For NbW2Mo (Pm), the task is to locate the pressure that gives a density of 14.256 g/cm³, with a tolerance of 0.020 g/cm³. The runs are done with r2SCAN in GPAW. Runs exist for 0, 2, 4 and 6 GPa and for no other settings, so the question has to be answered on this grid.

Our first run is at 0 GPa. It gives 14.164 g/cm³.

As pressure raises the density, and the present value is too low, the search moves towards 2 GPa. With this setting we obtain 14.269 g/cm³. This agrees with the target within the tolerance, which concludes the search.